### Screening crystals of four elements for a given minimum direct gap

A minimum direct gap of 1.6 eV, within 0.1 eV, is sought among 9 crystals of four elements. Candidates are calculated one after another with PBE+D3(BJ) in GPAW 26.7.0. The geometries come from an earlier relaxation with PBE.

The table lists the candidates with their known mean atomic mass.

| candidate | mean atomic mass (u) |
|---|---|
| Ba4MgZnAs4 (I222) | 93.87 |
| SiGeN2O (Cm) | 28.95 |
| ZnCdSnO4 (Pmma) | 51.50 |
| Al2Ga3As3P2 (Imm2) | 54.98 |
| AlGa5As3P3 (Pm) | 57.77 |
| AlInCdO4 (Imma) | 45.46 |
| Si2GeSnO8 (P1) | 31.29 |
| Cs2ZnPbBr6 (I4/m) | 101.78 |
| Al3GaIn2Sb6 (Cm) | 92.57 |

For crystals of four elements, earlier results link a higher mean atomic mass with a smaller minimum direct gap in most cases. The choice of the next candidate followed this rule. The first calculation, for Al2Ga3As3P2, gives 1.3 eV. The result is too low. The next crystal, AlInCdO4, has a lower mean atomic mass of 45.46 u. It yields 1.4 eV. The result is below the target. So the next candidate has a lower mean atomic mass: Si2GeSnO8, at 31.29 u. It gives 3.0 eV. Of the values computed in three runs, the one for AlInCdO4 (1.4 eV) came closest. By those results and the search rule, the wanted crystal should have a mean atomic mass between 31.29 u and 45.46 u. No untried candidate falls there, so the search ends without a result.